Finding the biaxial strain in the (001) plane at which TaCrN2 (P4/mmm) attains a chosen mean nearest-neighbour distance

At what biaxial strain in the (001) plane does TaCrN2 (P4/mmm) reach a mean nearest-neighbour distance of 2.101 Å, within 0.002 Å? I addressed this with a series of PBEsol calculations in VASP. Calculations can be carried out only at the following settings: 0, +1.5, +3 and +4.5 %.

My first run used +4.5 % and gave a value of 2.080 Å. My first run, at an end of the range of settings, fell short of the target. With every remaining setting on one side of it, I continued with +3 % and obtained 2.089 Å. From a linear estimate through the last two points, the target should lie at roughly +1.0 %. I chose +1.5 % as the nearest available setting, which gave 2.101 Å. The result agrees with the target within the tolerance, and the search was complete after three runs.

The complete sequence of runs described above is listed in the following table.

```
strain (%)  mean nearest-neighbour distance (Å)
4.5                                       2.080
3                                         2.089
1.5                                       2.101
```